Finding the biaxial strain in the (0001) plane at which Cd (hcp) reaches a target Fermi velocity

For Cd (hcp), which biaxial strain in the (0001) plane brings the Fermi velocity to 12.361 ×10⁵ m/s, within 0.100 ×10⁵ m/s? We calculate it with PBE, using GPAW. The available runs are at -2, -1, 0 and +1 % only.

We start at 0 % and get 12.603 ×10⁵ m/s. That is too high. One run does not tell us which way to go, so we try -1 % next and get 12.984 ×10⁵ m/s. The linear estimate from the last two runs is about +0.6 %. The nearest setting we can use is +1 %: 12.025 ×10⁵ m/s. Between 0 % and +1 %, which are neighbours, the result passes through 12.361 ×10⁵ m/s. Still, neither run is within the tolerance. We report 0 % as the closest, at 12.603 ×10⁵ m/s. A straight line between the two points gives about +0.4 % for the target.